# A screen of crystals of space group I-4 for a given band gap

Target: a band gap of 3.6 eV ± 0.2 eV, sought among 10 crystals of space group I-4. Each candidate is a separate HSE06 calculation in VASP. Structures were taken as relaxed with PBE prior to the calculations reported here. The table below gives the known mean atomic mass for every candidate.

<table>
<tr><th>candidate</th><th>mean atomic mass (u)</th></tr>
<tr><td>LiMnPO4</td><td>22.41</td></tr>
<tr><td>ZrHfGe2O8</td><td>45.25</td></tr>
<tr><td>VAlSn2O8</td><td>36.94</td></tr>
<tr><td>AlIn4P5</td><td>64.11</td></tr>
<tr><td>ZrHfTi2O8</td><td>41.12</td></tr>
<tr><td>Cu2HgSiSe4</td><td>83.96</td></tr>
<tr><td>ZrHfSi2O8</td><td>37.82</td></tr>
<tr><td>ScHf2TaO8</td><td>59.24</td></tr>
<tr><td>MgCdGe2As4</td><td>72.71</td></tr>
<tr><td>ZnHgSiS4</td><td>60.33</td></tr>
</table>

Earlier work on crystals of space group I-4 suggests that their mean atomic masses and band gaps mostly move in opposite directions, a higher mean atomic mass going with a smaller band gap. That guided the selection here.

A first calculation for MgCdGe2As4 returns 0.8 eV. To bring the value up, a candidate with a lower mean atomic mass is needed. ZrHfGe2O8, whose mean atomic mass is 45.25 u, gives 5.7 eV. Taking the last two results as points on a straight line places the target at a mean atomic mass near 57.02 u. With 59.24 u, ScHf2TaO8 is the nearest remaining candidate. It gives 5.2 eV. The value is above the target, so AlIn4P5 is chosen for its higher mean atomic mass of 64.11 u. Its result is 1.7 eV. Draw a straight line through the last two results. It reaches the target near a mean atomic mass of 61.47 u. The closest remaining candidate is ZnHgSiS4 (60.33 u), and it gives 2.8 eV. The search ended without a match. On the results gathered and the rule that guided the search, the wanted crystal should have a mean atomic mass between 59.24 u and 60.33 u, but none of the untried candidates falls in that range. The closest result was that of ZnHgSiS4, at 2.8 eV.